This section follows a search for the pressure at which the volume per atom of NiCu (WC type) equals 11.198 Å³ within 0.020 Å³, using MACE-MPA-0 in MACE. Runs exist for 0, 2.5, 5 and 7.5 GPa and for no other settings, so the question has to be answered on this grid.

The search begins at 0 GPa, where the value is 11.370 Å³. As pressure lowers the volume per atom, and the present value is too high, the search moves towards 2.5 GPa. With this setting we obtain 11.190 Å³. The result therefore meets the target of 11.198 Å³ within the tolerance, and we end the search. Between the runs, an interpolation places the exact value of 11.198 Å³ at about 2.39 GPa.